Finding the biaxial strain in the (001) plane that gives NaFeO2 (C2/m) the wanted strain normal to the plane

The task here is to find the biaxial strain in the (001) plane at which NaFeO2 (C2/m) has a strain normal to the plane of 0.56 %, allowing 0.10 % either way. The calculations use PBEsol in VASP 6.6.1. I can only run the calculation at the following settings: -2, -1, +1 and +2 %.

The first run, at +2 %, gives -1.19 %. My result is too low at this point. Since a crystal that is stretched in a plane usually gets thinner across it, the next setting should be -1 %. It gives 0.55 %. With this I have reached 0.56 % within the tolerance, after two runs in all.